## Minimum direct gap of GaP (zinc blende) as a function of thickness of a film with (110) faces

Calculations with PBE+D3(BJ) in GPAW were used to determine the thickness of a film with (110) faces at which the minimum direct gap of GaP (zinc blende) reaches 1.859 eV, within 0.010 eV. No settings other than 3.9, 7.8, 11.7 and 15.6 Å were considered in the calculations.

The search is started at 11.7 Å, where 1.806 eV is obtained.

This is too low, and the direction cannot be told from one run, so a second run is made at 7.8 Å, giving 1.858 eV. The deviation from the target is within the tolerance. The search was therefore closed.